The density of ZnO (rock salt) was calculated with Quantum ESPRESSO 7.5 at the LDA level for several values of the share of Zn replaced by Cd, until a value of 8.511 g/cm³ was reached within 0.060 g/cm³. The search is limited to the values 0, 25, 50, 75 and 100 %, at which calculations can be performed.

A value of 7.800 g/cm³ resulted from the initial run at 50 %. A second run at 100 % was made to determine the direction, since the first value was too low. It yielded 8.490 g/cm³. This is within the tolerance, and the search was therefore ended.